**Finding the share of S replaced by O that gives ZnS (zinc blende) a chosen longitudinal speed of sound**

This search uses PBEsol in VASP to find the share of S replaced by O at which ZnS (zinc blende) reaches a longitudinal speed of sound of 5.868 km/s within 0.020 km/s. Runs were not possible at arbitrary settings. We could use 0, 25, 50, 75 and 100 % and no others.

A first run at 50 % returns 5.539 km/s. We are below the target. To learn which way to go, we need a second run, and at 75 % it gives 5.720 km/s. Drawing a straight line through the last two results, we expect the target near 95 %. We take the closest setting we can, 100 %, and get 5.874 km/s. This result meets the target within the tolerance, so we stopped the search at this point.